Calculations with PBEsol in VASP 6.6.1 are used to determine the pressure at which SnPbSe2 (R-3m) has a volume per atom of 24.336 Å³, to within 0.100 Å³. No settings other than 0, 2, 4 and 8 GPa were considered in the runs.

We begin at 2 GPa, where the calculation yields 26.440 Å³. The current value is too high, and the physics offers a clear guide here: pressure lowers the volume per atom. Following this, the search turns to 8 GPa, where the value is 24.395 Å³. With the result now inside the tolerance, the search ends. It required two runs in all.